Using PBE in GPAW, we calculate the formation energy of 12 crystals that contain manganese one by one until we find a value within 0.06 eV/atom of -0.24 eV/atom. The candidates and their known mean atomic mass are listed below.

| candidate | structure | mean atomic mass (u) |
|---|---|---|
| MnCu2SnO4 | I-42m | 46 |
| Mn3Fe2RuAs3 | Amm2 | 67 |
| Mn3FeGe4 | R3 | 64 |
| ScMnIn2Ni4 | R-3m | 71 |
| BaMnS3 | P6_3/mmc | 58 |
| MnSnO3 | R-3 | 44 |
| MnP | Pnma | 43 |
| Mn3Co3Pt2 | P-4m2 | 91 |
| MnCoTeSe | P3m1 | 80 |
| Mn3Zn2Cr3C2 | P4mm | 48 |
| Mn4HgO8 | C2/m | 42 |
| MnNiGe | P6_3/mmc | 62 |

Among crystals that contain manganese, a higher mean atomic mass has mostly gone with a higher formation energy in earlier results, and this guides which candidate to try next. Starting with Mn3FeGe4, we obtain -0.12 eV/atom. Since the value is too high, the next choice is MnNiGe, whose mean atomic mass of 62 u is lower. It yields -0.22 eV/atom. This crystal meets the target of -0.24 eV/atom within the tolerance, so it is the one we were looking for, found after two runs.